Let me now determine at which number of layers the band gap of HfS2 (CdI2 type) equals 1.380 eV to within 0.009 eV. I calculate it with r2SCAN, running GPAW 26.7.0. For the structures I relied on a prior relaxation with PBE+D3(BJ), a separate method from the one behind these numbers. My calculations are limited to the following settings: 1, 2, 3 and 4 layers.

My first calculation is at 2 layers. It gives 1.470 eV.
So far the result is too high, but one point alone does not show the direction. At 4 layers I obtain 1.380 eV.
This is near enough to 1.380 eV, and the search is finished.